### Screening crystals of space group C2/m that contain oxygen for a given volume per atom

The question is which of 14 crystals of space group C2/m that contain oxygen has a volume per atom within 0.20 Å³ of 9.29 Å³. AM05 calculations in SIESTA are done for one candidate at a time.

The table lists the mean atomic mass of the candidates, which is already available.

```
candidate,mean atomic mass (u)
MgBi2O6,59.8
LaMg2NbO6,37.6
MgSiO3,20.1
TiO2,26.6
ScIn2Cu3O6,46.8
Ba2LaNbO6,60.2
Ga2O3,37.5
ScAlO3,24.0
HfWO5,63.2
V2Mn2O7,29.4
AgAsO2,53.7
AgSbO2,65.4
Y2Si2O7,31.5
NbCuO3,40.9
```

Earlier results for crystals of space group C2/m that contain oxygen show that those with a higher mean atomic mass mostly have a larger volume per atom. This was used to guide the choice.

MgBi2O6 is calculated first. Its volume per atom is 14.18 Å³.

The value exceeds the target. Next is ScAlO3, whose mean atomic mass is lower, at 24.0 u. The result is 11.23 Å³.

The result is too high, so a crystal with a lower mean atomic mass is chosen next: MgSiO3, with 20.1 u. It gives 9.28 Å³.

The result matches the target of 9.29 Å³, so this is the crystal sought. The search took three runs.